For MnFeCo2Ni4 (Pmm2), we look for the strain along [001] under uniaxial stress at which the volume per atom comes to 10.68 Å³, within 0.01 Å³. Each run is a calculation with PBEsol in the unnamed plane-wave code. Calculations are available only at the following settings: 0, +1.2, +2.4 and +3.6 %.

The first run, at +3.6 %, gives 10.80 Å³.

The value so far is too high. Since stretching a crystal usually gives it more volume, the next setting should lie on the side this indicates, so we try +1.2 %. It gives 10.71 Å³.

If we draw a straight line through the last two results, it meets the target near +0.4 %. We run at 0 %, the closest setting available, and obtain 10.68 Å³.

The result lies within the tolerance, so no further runs are needed.